This example asks at which biaxial strain in the (0001) plane the mean nearest-neighbour distance of Si5SnC6 (P3m1) equals 1.9009 Å, to within 0.0005 Å. We answer it by calculations in VASP with PBE. Calculations are available only at the following settings: -2.4, -1.6, -0.8 and 0 %.

Our starting point is 0 %, which gives 1.9071 Å. The value so far is too high. Since stretching a crystal usually moves its atoms apart, the next setting should lie on the side this indicates, so we try -0.8 %. It gives 1.9041 Å.

If we draw a straight line through the last two results, it meets the target near -1.65 %. We run at -1.6 %, the closest setting available, and obtain 1.9010 Å. With this, the target of 1.9009 Å is met within the tolerance, and the search is complete.